Mean nearest-neighbour distance of Ta4WN5 (P-6m2) as a function of strain along [0001] under uniaxial stress

The aim is to find the strain along [0001] under uniaxial stress at which the mean nearest-neighbour distance of Ta4WN5 (P-6m2) reaches 2.2107 Å, within 0.0010 Å. This is determined from PBEsol calculations in VASP 6.6.1. No runs can be made at settings other than -2, -1, 0, +1 and +2 %.

The search begins at 0 %, which gives 2.2047 Å. So far the result is too low. It is known that stretching a crystal usually moves its atoms apart. This points to +1 % as the next setting, and it gives 2.2107 Å. The value falls inside the tolerance, which ends the search.